Screening crystals of space group P4/mmm for a target effective electron mass

The question is which of 13 crystals of space group P4/mmm has an effective electron mass of 0.19 mₑ, within 0.01 mₑ. The effective electron mass is calculated with PBEsol in VASP, one candidate after the other. Structure relaxation was done with PBE prior to the calculations listed here. The table lists the minimum direct gap of each candidate from earlier calculations.

```json
[
  {"candidate": "SrCaSn2O6", "minimum direct gap (eV)": 2.076},
  {"candidate": "LaLuAl2O6", "minimum direct gap (eV)": 3.572},
  {"candidate": "SrMgF4", "minimum direct gap (eV)": 5.647},
  {"candidate": "BaSrTi2O6", "minimum direct gap (eV)": 1.789},
  {"candidate": "Ba2SrHf3O9", "minimum direct gap (eV)": 3.763},
  {"candidate": "LiZr2BiO6", "minimum direct gap (eV)": 2.291},
  {"candidate": "SrCaZr2O6", "minimum direct gap (eV)": 3.557},
  {"candidate": "Sr2HfTiO6", "minimum direct gap (eV)": 2.440},
  {"candidate": "CsCa2Nb3O10", "minimum direct gap (eV)": 2.034},
  {"candidate": "Sr2HfPbO6", "minimum direct gap (eV)": 1.022},
  {"candidate": "SrMgCl4", "minimum direct gap (eV)": 3.113},
  {"candidate": "Ca2ZrPbO6", "minimum direct gap (eV)": 2.110},
  {"candidate": "Ba2ZrPbO6", "minimum direct gap (eV)": 1.535}
]
```

For crystals of space group P4/mmm, earlier results link the two properties. Those with a larger minimum direct gap mostly have a larger effective electron mass. The next candidate is chosen on this basis.

1. First we calculate Ca2ZrPbO6. The effective electron mass is 0.31 mₑ.
2. Too high. We pick a candidate with a smaller minimum direct gap, Sr2HfPbO6 (1.022 eV). The result is 0.20 mₑ.

This is the crystal the search looked for.